One candidate at a time, PBEsol+DMFT calculations in w2dynamics are used to find which of 13 crystals that contain chromium reaches a Sommerfeld coefficient of 2.6 mJ/(K²·mol of atoms), to within 0.2 mJ/(K²·mol of atoms). Geometries: relaxed earlier with r2SCAN. The DMFT results are for the paramagnetic state at 600 K. The quasiparticle mass enhancement of each candidate, taken from earlier calculations, is listed below.

```
candidate,mass enhancement
Ta2CrRuN2 (P4mm),1.8
ZnCr4Ga (P4/nmm),1.6
Cr2C (I4/mcm),1.3
Cr3W2N5 (P-6m2),2.1
Cr4BC (I422),1.3
Cr3Si (Pm-3n),1.2
Cr2Al (I4/mmm),1.3
Cr4Al3 (I4/mmm),1.6
MgCr4Ga (P4/nmm),1.9
CrCo5 (Amm2),1.8
Cr3Sn (P6_3/mmc),1.4
CrB2 (P6/mmm),2.6
VCrB4 (Pmma),2.3
```

Earlier results for crystals that contain chromium show that those with a larger quasiparticle mass enhancement mostly have a larger Sommerfeld coefficient. This trend, which holds for crystals that contain chromium, was used to guide the choice. For CrCo5, taken first, the Sommerfeld coefficient is found to be 7.8 mJ/(K²·mol of atoms). The value exceeds the target. A smaller quasiparticle mass enhancement is chosen, that of Cr3Si (1.2), giving 2.0 mJ/(K²·mol of atoms). Too low. Next is Cr3Sn, whose quasiparticle mass enhancement is larger (1.4). Result: 4.1 mJ/(K²·mol of atoms). Since the result is too high, Cr2C follows, its quasiparticle mass enhancement being smaller at 1.3. It gives 2.6 mJ/(K²·mol of atoms). This crystal is the one sought, and the search ends here.